For LaTbCo4 (F-43m), the density depends on the share of Co replaced by Fe. We look for the setting that gives 10.119 g/cm³, within 0.040 g/cm³, using PBEsol in the unnamed plane-wave code. Runs can only be made at 0, 25, 50, 75 and 100 %.

Our first run is at 75 %. It yields 9.482 g/cm³. That is too low. One run does not show which way to go, so a second run follows at 25 %. It gives 9.867 g/cm³. Still short of the target, we push on in the same direction. At 0 % the value is 10.113 g/cm³. That is close enough to 10.119 g/cm³, and we can stop here.